Using r2SCAN in the unnamed code, we search for the biaxial strain in the (10-10) plane that gives GaN (wurtzite) an electronic permittivity of 5.418, within a tolerance of 0.010. Only the settings 0, +1, +2 and +3 % can actually be computed here.

We start at +3 % and get 5.680. We started at the edge of the range and landed too high. From here the search can only go one way, so we try +2 %. This gives 5.582. From a linear estimate, the target should lie near +0.3 %. The closest setting available is 0 %, giving 5.424. So 0 % does it, with 5.424. That took three runs.